We search 11 nitrogen-doped crystals for one whose substitution energy equals 4.79 eV within 0.10 eV. Each candidate in turn gets a calculation with r2SCAN in the unnamed plane-wave code. For each candidate, the change in volume per atom is already known from earlier calculations:

```
candidate  crystal structure                     defect  change in volume (%)
In2Ni3Se2               R-3m  N-doped, cell of 28 atoms                -2.700
Ti3O                   P-31c  N-doped, cell of 48 atoms                 0.088
Ga2O3                   C2/m  N-doped, cell of 30 atoms                 0.820
Ca4P2O                I4/mmm  N-doped, cell of 35 atoms                 0.677
Sc3InB                 Pm-3m  N-doped, cell of 35 atoms                -2.240
Na2TaNbO6                 R3  N-doped, cell of 30 atoms                 0.783
Mg2ZnCdO4             P4/mmm  N-doped, cell of 32 atoms                -0.242
K3NbO8                 I-42m  N-doped, cell of 24 atoms                 1.193
GeSnO4                  P2/c  N-doped, cell of 24 atoms                 1.052
Cu2GeTeS2               Imm2  N-doped, cell of 30 atoms                -2.998
Cu3AsSe4               I-42m  N-doped, cell of 32 atoms                -4.092
```

The choice follows a trend from earlier results for nitrogen-doped crystals: those with a larger change in volume per atom mostly have a higher substitution energy. The search starts with N-doped Cu2GeTeS2, whose substitution energy comes out as 2.22 eV. Since the value is too low, we choose N-doped Mg2ZnCdO4, with a larger change in volume per atom of -0.242 %. The calculation gives 4.80 eV. The crystal thus fulfils the condition, and the search ends after two runs.